# Finding the strain along [110] under uniaxial stress that gives Al2CoIr (P4/mmm) a chosen Fermi velocity

At which strain along [110] under uniaxial stress does the Fermi velocity of Al2CoIr (P4/mmm) reach 4.96 ×10⁵ m/s, within 0.03 ×10⁵ m/s? This section answers the question with PBE calculations in CP2K. Note the two steps: the structures were relaxed with PBEsol, and the properties were calculated afterwards with a different method. The set of allowed settings is limited to -2, -1, 0, +1 and +2 %.

As a starting point, we take −2 %. The result is 4.60 ×10⁵ m/s. The first run used a setting at one end of the range, and its value came out too low. Only settings on one side remain, so the next run uses 0 %. It gives 4.98 ×10⁵ m/s. This is within the tolerance, so the search ends after two runs. Between the runs, an interpolation gives about −0.11 % as the point where the value equals 4.96 ×10⁵ m/s exactly.